We have 9 films with (100) faces and want one with an electron affinity of 1.6 eV, allowing 0.1 eV. Calculations with optB88-vdW in SIESTA 5.4.2 are made for one candidate at a time. Before these calculations, the structures were relaxed with a different method, PBE. The band gap of each candidate is known from earlier calculations and is listed below.

| candidate | crystal structure | film | band gap (eV) |
|---|---|---|---|
| SiGeO4(100) | Cmmm | 6.1 Å | 2.882 |
| In2SbAs(100) | P-4m2 | 6.8 Å | 0.347 |
| HfGeO4(100) | Cmmm | 9.8 Å | 0.383 |
| Si2CN4(100) | Aea2 | 11.1 Å | 3.680 |
| Cd5TeSe4(100) | I-4m2 | 4.5 Å | 1.786 |
| BaLaGaO4(100) | I4mm | 9.9 Å | 1.962 |
| SrCaH4(100) | Pmn2_1 | 3.7 Å | 3.548 |
| HfO2(100) | P4_2/nmc | 9.0 Å | 3.120 |
| NbVO4(100) | Imm2 | 4.0 Å | 0.277 |

Among films with (100) faces, a larger band gap has mostly gone together with a smaller electron affinity in earlier results, and this guides our choice. First we calculate Cd5TeSe4(100) and find 3.8 eV. Too high, then, and so the next candidate should have a larger band gap. We take SrCaH4(100) (3.548 eV) and find 1.6 eV. The search is finished, since this crystal comes close enough to 1.6 eV. It took two runs.